The target was an elastic constant C11 of 534 GPa, with a tolerance of 4 GPa, and the candidates were 8 crystals with the fluorite structure. Each run used optB88-vdW in SIESTA 5.4.2 and covered a single candidate. The volume per atom of each candidate was already known from earlier calculations and is listed below.

| candidate | volume per atom (Å³) |
|---|---|
| CdF2 | 13.57 |
| HgF2 | 14.73 |
| ZrO2 | 11.18 |
| ZrSe2 | 24.10 |
| CoSi2 | 13.10 |
| SrF2 | 16.53 |
| ZrS2 | 20.55 |
| PbF2 | 17.89 |

For crystals with the fluorite structure, earlier results indicated that a larger volume per atom mostly went with a lower elastic constant C11. We used this to choose among the candidates.

Starting with SrF2, we found an elastic constant C11 of 126 GPa. The value lay below the target, so the search moved to a smaller volume per atom. For ZrO2, with 11.18 Å³, the calculation gave 533 GPa. This crystal fell within the tolerance, so the search was complete after two runs.